This section determines the pressure for which the lattice parameter a of Cd2SeS (P3m1) is 4.1656 Å within 0.0020 Å. All runs use Stillinger-Weber in LAMMPS. Runs are available at 0, 0.5, 1, 1.5 and 2 GPa and at no intermediate or further settings.

A first run at 0.5 GPa results in 4.1879 Å. So far the result is too high. From physics, pressure usually shortens the lattice parameters. Accordingly, 1 GPa was run next, and it gave 4.1762 Å. Drawing a straight line through the last two points puts the target near 1.45 GPa. The run at 1.5 GPa, the nearest available setting, gives 4.1647 Å. Since this is close enough to 4.1656 Å, the search is complete.

The runs described above are listed in the following table in order of execution.

```
pressure (GPa)   a (Å)
0.5             4.1879
1               4.1762
1.5             4.1647
```